## Search for a target Debye temperature among crystals of space group Cm

This section searches 12 crystals of space group Cm for one whose Debye temperature is 355.0 K, within 20.0 K. Each candidate is calculated separately with PBE in the unnamed code. For each candidate, the mean nearest-neighbour distance has been determined in earlier calculations:

| candidate | mean nearest-neighbour distance (Å) |
|---|---|
| GaInP2 | 2.4336 |
| GaInN2 | 2.0232 |
| GaAlN2 | 1.9190 |
| Cd2Hg3Te3Se2 | 2.7524 |
| HfGe2SnO8 | 1.9373 |
| Al2Ga3InN6 | 1.9412 |
| YSc4AlN6 | 2.1865 |
| YGaIn2N4 | 2.0876 |
| Al6As5P | 2.4412 |
| Al3Ga3Sb2As4 | 2.5142 |
| AlGa2InSbAs3 | 2.5263 |
| Si6Ge2SnC3 | 2.0665 |

Earlier results for crystals of space group Cm show that a larger mean nearest-neighbour distance mostly goes with a lower Debye temperature. This tendency guided the choice of candidates. The search begins with HfGe2SnO8, which gives 446.0 K. Since the result is too high, YGaIn2N4 is chosen next for its larger mean nearest-neighbour distance of 2.0876 Å. Its calculated value is 368.7 K. This crystal is therefore the one sought.